Calculations with SOGGA in VASP are used to find the share of Mn replaced by Re at which Mn2Al (I4/mmm) has a density of states near the Fermi level of 0.56 states/eV per atom, to within 0.02 states/eV per atom. Calculations are available for 0, 25, 50, 75 and 100 % only.

Starting at 75 %, a value of 0.52 states/eV per atom is obtained.

The value falls short of the target, but the direction of change cannot be told from a single run. A further run at 100 % gives 0.43 states/eV per atom.

Since the last step was in the wrong direction, the next run is made at 25 %, on the other side. This yields 0.68 states/eV per atom.

The target is estimated at about 61 % by a straight line through the last two points. A run at 50 %, the nearest available setting, gives 0.57 states/eV per atom.

The target is thus met within the tolerance after four runs.